The question here: at what biaxial strain in the (0001) plane does the in-plane stress of NbMoN2 (P-3m1) reach 4.940 GPa, within 1.000 GPa? We answer it with PET-MAD-S 1.6 calculations in UPET. Only the settings -2, -1, +1 and +2 % can actually be computed here.

A first run at −1 % comes out at −5.274 GPa. The current value is too low. From physics, more stretching needs more tensile stress, so the search moves on to +1 %. The result is 5.000 GPa. That meets the target, so we stop after two runs. Interpolated between the runs, the setting for exactly 4.940 GPa comes out near +0.99 %.